This section looks at the lattice parameter c of Ge3Sn (P3m1). We look for the share of Ge replaced by Si where it equals 6.802 Å, within 0.003 Å. All runs use GFN1-xTB in tblite. Only the following settings are possible for the runs: 0, 33.3, 55.6 and 100 %.

At 100 %, the first run gives 6.794 Å. The search started at one end of the range, and the result was too low. That leaves only the settings on one side. I chose 33.3 % for the next run. The result was 6.837 Å.

The target falls between the runs at 33.3 % and 100 %. The next run is at 55.6 %, in between. It gives 6.802 Å. That is close enough to the target of 6.802 Å. The search stops here.